## Strain along [010] under uniaxial stress required for a target band gap in Ba2SI2 (Ibam)

To find at which strain along [010] under uniaxial stress the band gap of Ba2SI2 (Ibam) comes to 2.719 eV, within 0.010 eV, we ran calculations with PBE in GPAW 26.7.0. Runs are possible at -3, -1.5, 0, +1.5 and +3 % and at no other setting.

At 0 %, the first calculation gives 2.738 eV.

The result is too high. To see which way to move, a second run is made at -3 %, giving 2.870 eV.

The result moved away from the target. The next run therefore goes to the other side, at +1.5 %, and gives 2.687 eV.

The search ends without a setting inside the tolerance. Settings 0 % and +1.5 % are neighbours, and their results bracket 2.719 eV without either falling within range. Of the two, 0 % comes closest with 2.738 eV. Interpolating linearly between them puts the target at about +0.6 %.